We had 9 crystals of space group I4mm that contain silicon and wanted one with an elastic constant C33 of 111 GPa, give or take 10 GPa. Each candidate took its own PET-OMat-S calculation in UPET, one after the other. Earlier calculations had already given us the formation energy of all the candidates. They are listed here.

\begin{tabular}{lr}
\hline
candidate & formation energy (eV/atom) \\
\hline
LaGaNi2Si & -0.6620 \\
EuGaNi2Si & -0.5813 \\
CoW2Si3Ge3 & -0.0262 \\
NiRuSi3 & -0.2291 \\
CoIrRuSi6 & -0.3980 \\
W3MoSi4Ge4 & -0.1403 \\
CoPtRuSi6 & -0.4069 \\
VWSi & -0.2174 \\
MoSiGe & -0.2724 \\
\hline
\end{tabular}

We relied on a trend from earlier results for crystals of space group I4mm that contain silicon: a higher formation energy mostly came with a higher elastic constant C33.

1. The first candidate was VWSi, and its elastic constant C33 came out as 385 GPa.
2. With the result above the target, we chose LaGaNi2Si, which had a lower formation energy at -0.6620 eV/atom, and got 117 GPa.

So this crystal was the one, and the search ended.